We have 14 crystals that contain aluminium and want one with a band gap of 3.12 eV, give or take 0.20 eV. Each candidate gets its own rSCAN calculation in VASP. The mean atomic mass of every candidate is already known, as the table below lists.

| candidate | mean atomic mass (u) |
|---|---|
| AlPd (CsCl type) | 66.70 |
| AlCu3 (P4/mmm) | 54.41 |
| Al4NiOs3 (Im-3m) | 92.16 |
| AlAsO4 (P3_221) | 27.65 |
| Sc2AlGaO6 (R3) | 28.26 |
| TiAl10W (P312) | 41.79 |
| Na2AlGaO4 (C2/m) | 25.84 |
| Al2GaSbP2 (Imm2) | 51.23 |
| LiAl2Rh (Heusler) | 40.95 |
| AlGaSbAs (R3m) | 73.35 |
| Ta2NbAl6 (C222) | 68.52 |
| AlGaIn3As3P2 (Cm) | 72.79 |
| LiAlTe2 (I-42d) | 72.28 |
| InAlSb2 (P3m1) | 96.33 |

For crystals that contain aluminium, earlier results link the two properties in opposite directions: where the mean atomic mass is higher, the band gap is mostly smaller. That pattern steers the search.

For Ta2NbAl6, the first candidate, the calculation returns 0.00 eV. Too low. We turn to Sc2AlGaO6, whose mean atomic mass is lower at 28.26 u, and obtain 5.39 eV. Drawing a straight line through the latest two points, we expect the target at a mean atomic mass of about 45.22 u. TiAl10W, with 41.79 u, is the nearest choice and returns 0.00 eV. To raise the value, we try LiAl2Rh, with a mean atomic mass of 40.95 u, which is lower. It returns 0.00 eV. For a crystal that meets the target of 3.12 eV, the results and the search rule call for a mean atomic mass from 28.26 u to 40.95 u. That is where the search stops, because no untried candidate falls in the range. The closest value so far, 5.39 eV, belongs to Sc2AlGaO6.